**Screening crystals that contain aluminium by minimum direct gap**

Which of 14 crystals that contain aluminium has a minimum direct gap of 5.04 eV, within 0.10 eV? The minimum direct gap is calculated with PBEsol in VASP, one candidate at a time.

Known from earlier calculations, the volume per atom of each candidate is given in the following table.

| candidate | structure | volume per atom (Å³) |
|---|---|---|
| AlIn3O6 | R32 | 11.64 |
| Al2CS | I-42d | 15.19 |
| AlAuS2 | I-42d | 20.40 |
| AlGaIn3N5 | R3m | 13.62 |
| ScAlO3 | C2/m | 11.22 |
| MgAlGa3CdSe8 | R3m | 22.86 |
| Li2AlGaO4 | C2/m | 8.46 |
| Al2GaInN4 | Amm2 | 11.86 |
| AlGaS3 | R-3 | 17.51 |
| LaAlBi2O6 | Pmn2_1 | 15.37 |
| Al2GaAsN4 | Pm | 11.50 |
| Al4GaP5 | R3m | 20.40 |
| Al3In3As4P2 | Cm | 24.51 |
| LaMgAlO4 | I4mm | 11.84 |

In earlier results for crystals that contain aluminium, crystals with a larger volume per atom mostly show a smaller minimum direct gap. That is the rule used here to select candidates.

Starting with LaAlBi2O6, the result is 2.16 eV. With the value below the target, Li2AlGaO4 is chosen for its smaller volume per atom of 8.46 Å³. It yields 5.01 eV. The search among the candidates therefore ends with this crystal, whose result lies within the tolerance.